Among 11 films with (11-20) faces, a crystal is sought whose surface energy is 2.1 J/m², within 0.1 J/m². Each candidate is calculated in turn with PET-OMAD-S, using UPET 0.3.1. For each candidate, previous calculations provide the mean nearest-neighbour distance, as shown below.

```
candidate	crystal structure	film	mean nearest-neighbour distance (Å)
Pb5Se2S3(11-20)	R-3m	8.5 Å	2.77
Si2GeSnC2(11-20)	P3m1	3.5 Å	1.93
MgZn3O4(11-20)	P3m1	8.1 Å	1.92
LuScPt2Bi2(11-20)	R3m	4.7 Å	2.64
InAlN2(11-20)	R-3m	4.6 Å	2.07
AlBAs2(11-20)	R3m	16.4 Å	2.16
MgTe(11-20)	wurtzite	4.6 Å	2.73
Ge4SnTe2S3(11-20)	R3m	6.0 Å	2.50
Ti2CN(11-20)	R-3m	7.6 Å	2.03
GaAlN2(11-20)	P3m1	7.9 Å	1.86
B3SbP2(11-20)	P3m1	10.2 Å	1.98
```

The choice is guided by earlier results for films with (11-20) faces: in these, a larger mean nearest-neighbour distance mostly accompanies a lower surface energy. The search begins with MgZn3O4(11-20). Its surface energy is calculated as 1.1 J/m². The result falls short of the target, so the search turns to a smaller mean nearest-neighbour distance. With GaAlN2(11-20), whose mean nearest-neighbour distance is 1.86 Å, the value is 2.1 J/m². This lies within the tolerance of the target, and the crystal is the one looked for. The search ends after two runs.